Search over thickness of a film with (11-20) faces for a chosen work function of WP (WC type)

The aim was to find the thickness of a film with (11-20) faces at which the work function of WP (WC type) reached 4.79 eV, within 0.01 eV. This was determined by calculations with PBEsol in Quantum ESPRESSO 7.5. The available settings were limited to 4.8, 6.4, 8 and 9.6 Å, and no runs were made at other values.

The search began at 8 Å, where the calculation gave 4.74 eV. Because the value was too low and the direction of change was not yet known, 4.8 Å was tried next, with a result of 4.54 eV. The result had moved away from the target. A run on the opposite side, at 9.6 Å, gave 4.79 eV. The result lay within the tolerance around the target of 4.79 eV, so no further run was made.